## Search for a given density in crystals that contain tungsten

Target: a density of 15.9 g/cm³, within 0.3 g/cm³, among 8 crystals that contain tungsten. Candidates are computed in turn with r2SCAN in VASP.

The table gives the known mean atomic mass for every candidate.

```json
[
  {"candidate": "TiTaVWC2", "structure": "Pm", "mean atomic mass (u)": 81.27},
  {"candidate": "V3WSi2Ge2", "structure": "Pm", "mean atomic mass (u)": 67.26},
  {"candidate": "HfW5N6", "structure": "P-6m2", "mean atomic mass (u)": 98.48},
  {"candidate": "V2W", "structure": "cubic Laves", "mean atomic mass (u)": 95.24},
  {"candidate": "TaWMo", "structure": "Amm2", "mean atomic mass (u)": 153.58},
  {"candidate": "AgW", "structure": "Pmma", "mean atomic mass (u)": 145.86},
  {"candidate": "WMoC2", "structure": "Pmm2", "mean atomic mass (u)": 75.95},
  {"candidate": "Zr2HfWSi4", "structure": "Pm", "mean atomic mass (u)": 82.14}
]
```

Earlier results for crystals that contain tungsten show that a higher mean atomic mass mostly goes with a higher density, which guides the choice. The search starts with WMoC2, which gives 12.1 g/cm³. To go up, the next choice is HfW5N6, whose mean atomic mass of 98.48 u is higher. It gives 15.8 g/cm³. This is the crystal that was wanted, and the search ends.